Adjustment of the lattice parameter a of Si7Sn9 (P3m1) by variation of pressure

Calculations with GFN1-xTB in tblite were used to establish at which pressure the lattice parameter a of Si7Sn9 (P3m1) comes to 4.128 Å, with a tolerance of 0.010 Å. Of all conceivable settings, runs are possible only at 0, 2, 4 and 6 GPa.

The search was started at 6 GPa, where a value of 4.070 Å was obtained. As the result is too low and pressure usually shortens the lattice parameters, the search was moved accordingly. With 2 GPa, 4.190 Å was obtained. Joining the last two results by a straight line puts the target at roughly 4.1 GPa. At 4 GPa, the nearest available setting, the result was 4.131 Å. This lies within the tolerance, and the search was completed.